The search covers 11 crystals of two elements. Goal: a density of 5.3 g/cm³, within 0.1 g/cm³. Each candidate is run separately with PET-OMAD-S+D3(BJ) in UPET.

Already at hand is the mean atomic mass of every candidate:

| candidate | structure | mean atomic mass (u) |
|---|---|---|
| BrF3 | Cmc2_1 | 34.22 |
| SnC7 | P-43m | 25.35 |
| BaF2 | fluorite | 58.44 |
| AlN | zinc blende | 20.49 |
| ZnSe | zinc blende | 72.18 |
| GaN | zinc blende | 41.87 |
| CrSi2 | P6_422 | 36.06 |
| Si3N4 | P31c | 20.04 |
| SiS2 | I-42d | 30.74 |
| LiCl | rock salt | 21.20 |
| GaSb | zinc blende | 95.74 |

Among crystals of two elements, those with a higher mean atomic mass mostly have a higher density, according to earlier results. The choice follows that. The first candidate is GaN. Its density comes out as 6.2 g/cm³. The last result is above the target, so the search moves to a lower mean atomic mass. SnC7, with 25.35 u, gives 5.4 g/cm³. The search ends here, after two runs. This crystal is the one sought.